# Finding a target effective electron mass among crystals that contain lead

Sought is a crystal among 12 crystals that contain lead whose effective electron mass is 0.146 mₑ (within 0.020 mₑ). Candidates are calculated one after the other with rVV10, using VASP. The band gap of each candidate, known from earlier calculations, is listed in the table below.

| candidate | band gap (eV) |
|---|---|
| GePbF4 (P2_1) | 3.71 |
| PbS (rock salt) | 0.45 |
| ZnPbSe2 (P3m1) | 0.48 |
| Pb3I5Br (P3m1) | 1.95 |
| Pb2SO (Pmc2_1) | 0.78 |
| LaTaPb2O6 (Pmm2) | 1.67 |
| PbH9C3I (P2_1/m) | 2.75 |
| TaPb2BiO6 (Pmm2) | 1.23 |
| TiSnPb2O6 (P4mm) | 1.12 |
| TlPbI3 (cubic perovskite) | 1.28 |
| Ge4Sn2Pb2SeS7 (Cm) | 0.96 |
| Ge2SnPbSe3S (Cm) | 0.73 |

The candidates were chosen with the help of a trend seen in earlier results for crystals that contain lead: where the band gap is larger, the effective electron mass is mostly larger as well.

First, Pb2SO is tried, giving 0.432 mₑ.

With the result above the target, PbS is calculated next, as its band gap of 0.45 eV is smaller. This yields 0.153 mₑ.

This crystal is therefore the one that was sought, and the search ends after two runs.